Calculations with rigid-ion Morse in LAMMPS were used to determine the biaxial strain in the (100) plane at which SnO2 (rutile) attains a volume per atom of 11.70 Å³, within 0.02 Å³. Only the settings -3.6, -2.4, -1.2 and 0 % are accessible in the present set of runs.

Starting from 0 %, we obtain 11.97 Å³. At this stage the result was too high. It is known that stretching a crystal usually gives it more volume, so −2.4 % was chosen next, giving 11.69 Å³. No further settings were tried, as this value falls within the tolerance. The search thus required two runs.